# Screening crystals of space group P6_3/mmc for a given maximum zone-centre phonon frequency without LO shift

Which of these 10 crystals of space group P6_3/mmc comes to a maximum zone-centre phonon frequency without LO shift of 279.6 cm⁻¹, within 30.0 cm⁻¹? Each is calculated in turn with rev-vdW-DF2 using VASP. The candidates and their bulk moduli, as found in earlier calculations, are these:

| candidate | bulk modulus (GPa) |
|---|---|
| GaP | 38.62 |
| WSe2 | 50.64 |
| BN | 138.48 |
| MoS2 | 57.84 |
| MoTe2 | 40.16 |
| MoSe2 | 49.39 |
| WTe2 | 40.41 |
| BP | 72.79 |
| BAs | 61.84 |
| HfTe2 | 30.90 |

Within crystals of space group P6_3/mmc, earlier results link a higher bulk modulus to a higher maximum zone-centre phonon frequency without LO shift in most cases. This points the search to the next candidate.

Starting with BN, we obtain a maximum zone-centre phonon frequency without LO shift of 1345.6 cm⁻¹. Since the value exceeds the target, WSe2 follows, with a lower bulk modulus of 50.64 GPa. It yields 300.1 cm⁻¹. This result lies within the tolerance, which identifies the crystal being searched for.